### Dependence of the lattice parameter a of BaO (rock salt) on share of Ba replaced by Sr

For BaO (rock salt), the share of Ba replaced by Sr that gives a lattice parameter a of 5.64 Å within 0.02 Å is determined with PBE, using CP2K. Runs are possible only at the following settings: 0, 25, 50, 75 and 100 %.

The search is started at 50 %, where 5.46 Å is obtained. A second run at 75 % is needed, because the first value is too low and one run gives no direction. It yields 5.35 Å.

A straight-line estimate through the last two points gives about 9 %. The nearest available setting is 0 %, and it yields 5.64 Å. The tolerance is met, and the search is concluded after three runs.